Which of 10 crystals that contain osmium has a mean nearest-neighbour distance of 2.5318 Å, within 0.0100 Å? Runs with LDA in SIESTA 5.4.2 test one candidate at a time.

The candidates, with their known mean atomic mass:

| candidate | mean atomic mass (u) |
|---|---|
| Os2TeSe3 (P3m1) | 124 |
| CoNiOsSi6 (Imm2) | 53 |
| Al2Os (I4/mmm) | 81 |
| FeOs2Sn (Heusler) | 139 |
| OsSb2 (Pnnm) | 145 |
| Ta2OsW (Heusler) | 184 |
| OsAs2 (Pnnm) | 113 |
| OsSi (P6_3/mmc) | 109 |
| OsSi (CsCl type) | 109 |
| Hg3Os4Si3 (C2/m) | 145 |

The choice uses a trend seen before in crystals that contain osmium. Crystals of this kind with a higher mean atomic mass mostly have a larger mean nearest-neighbour distance.

1. The search starts with Ta2OsW. Result: 2.7360 Å.
2. The result is too high. Next is a crystal with a lower mean atomic mass: Os2TeSe3, with 124 u. It gives 2.5316 Å.

Os2TeSe3 gives 2.5316 Å. This meets the target of 2.5318 Å, after two runs.